Searching over the biaxial strain in the (0001) plane for a wanted density in Ni3Pd4 (R-3m)

The question is at what biaxial strain in the (0001) plane the density of Ni3Pd4 (R-3m) equals 10.453 g/cm³, give or take 0.020 g/cm³. Each run is an MEAM calculation in LAMMPS. The available settings are 0, +1, +2 and +3 %, and no others.

The first run, at 0 %, gives 10.685 g/cm³. We are too high at the moment. Since stretching a crystal usually lowers its density, +2 % is the sensible next step. It comes out at 10.456 g/cm³. Close enough to the target of 10.453 g/cm³. The search ends after two runs.